The task is to find the biaxial strain in the (11-20) plane at which NaTaN2 (R-3m) has a mean nearest-neighbour distance of 2.186 Å, within 0.002 Å. The calculations use PET-OMAD-S in UPET. The available settings are limited to -2.4, -1.6, -0.8 and 0 %.

The first run, at 0 %, gives 2.200 Å.

So far the value is too high. It is known that stretching a crystal usually moves its atoms apart. This points to -0.8 % as the next setting. The result is 2.185 Å.

This is within the tolerance. The search ends.